## Pressure and the minimum direct gap of CaF2 (fluorite)

Search log for CaF2 (fluorite): which pressure gives a minimum direct gap of 8.0 eV, with a tolerance of 0.1 eV? Each point is a PBEsol calculation in VASP. Runs can be done at 0, 5, 10 and 20 GPa only.

Starting point 5 GPa yields 7.8 eV.

This falls short of the target, but a single result does not fix the direction, so the second calculation is placed at 20 GPa. It comes out at 8.5 eV.

The target should fall at about 9.3 GPa, going by a straight line through the last two runs. 10 GPa is the nearest available choice and gives 8.0 eV.

That is within tolerance, so the search stops here.